Finding the share of Pb replaced by Zn that gives PbSe (rock salt) a chosen mean nearest-neighbour distance

We want to know at which share of Pb replaced by Zn the mean nearest-neighbour distance of PbSe (rock salt) reaches 3.056 Å, within 0.020 Å. We answer this with PBEsol calculations in GPAW 26.7.0. Runs are available at 0, 25, 50, 75 and 100 % and at no other settings.

The first run, at 75 %, gives 2.757 Å.

The value lies below the target. One point does not show the direction of change, so we try 25 % next and get 2.968 Å.

A straight line through the last two runs reaches the target at about 4 %. The nearest available setting is 0 %, which gives 3.047 Å.

That is within the tolerance, and the search stops here, after three runs in total.